Task: search 11 crystals of space group Cm that contain tellurium for an effective hole mass of 0.244 mₑ within 0.020 mₑ, running PBEsol in VASP for one candidate at a time.

Below, band gap for each candidate, taken from earlier calculations.

<table>
<tr><th>candidate</th><th>band gap (eV)</th></tr>
<tr><td>MnZnCd2Te4</td><td>0.6</td></tr>
<tr><td>Zn4Be2Te2Se3S</td><td>1.0</td></tr>
<tr><td>Mg5TeSeS3</td><td>1.8</td></tr>
<tr><td>MgCd5TeSe5</td><td>0.6</td></tr>
<tr><td>CdHgSn2Te4</td><td>0.4</td></tr>
<tr><td>Mg3ZnTe4</td><td>1.6</td></tr>
<tr><td>CdHg3Pb2Te4Se2</td><td>0.5</td></tr>
<tr><td>Mg2ZnCdTe4</td><td>1.4</td></tr>
<tr><td>Mg4Te3Se</td><td>2.0</td></tr>
<tr><td>Al3GaGeSb2Te</td><td>0.6</td></tr>
<tr><td>Cd6TeSe4S</td><td>0.3</td></tr>
</table>

For crystals of space group Cm that contain tellurium, earlier results show that those with a larger band gap mostly have a larger effective hole mass, so the choice follows band gap.

Candidate 1 is Mg2ZnCdTe4, which gives 0.350 mₑ. Since the value is too high, Zn4Be2Te2Se3S follows, its band gap being smaller at 1.0 eV. It yields 0.261 mₑ. Its value matches 0.244 mₑ within the tolerance, so this is the crystal looked for.